Among 13 crystals of space group Pm-3m, the goal is a minimum optical phonon frequency of 152.80 cm⁻¹, within 4.00 cm⁻¹. Candidates are calculated individually with PBE using the unnamed plane-wave code. For each candidate we already have the bulk modulus from earlier calculations:

```
candidate  bulk modulus (GPa)
La4Se3S                 71.56
Lu3ScS4                100.92
HgPd3C                 164.75
HfTa3C4                303.09
Sc4Se3S                 85.97
Cu3HgC                 136.36
Mg3InB                  49.39
Y4Bi3Sb                 55.71
Li3TlTe3                26.59
Sc3InB                  77.94
Co3HgC                 211.32
NbV3C4                 298.38
YB6                    172.53
```

To choose the next candidate, it helps that for crystals of space group Pm-3m a higher bulk modulus has mostly gone with a higher minimum optical phonon frequency in earlier results.

First up is Y4Bi3Sb, and its minimum optical phonon frequency is 48.21 cm⁻¹. Too low, so the next choice is Co3HgC, whose bulk modulus is higher at 211.32 GPa. The result is 120.70 cm⁻¹. From a straight line through the two most recent results, the target should sit at a bulk modulus of about 280.23 GPa. The best match left is NbV3C4 at 298.38 GPa, giving 205.97 cm⁻¹. At this point there is nothing left to try. The rule we used, together with the values already in hand, puts the bulk modulus of the wanted crystal between 211.32 GPa and 298.38 GPa, with 152.80 cm⁻¹ as the aim. None of the untried candidates has a value in that range. For reference, Co3HgC came closest at 120.70 cm⁻¹.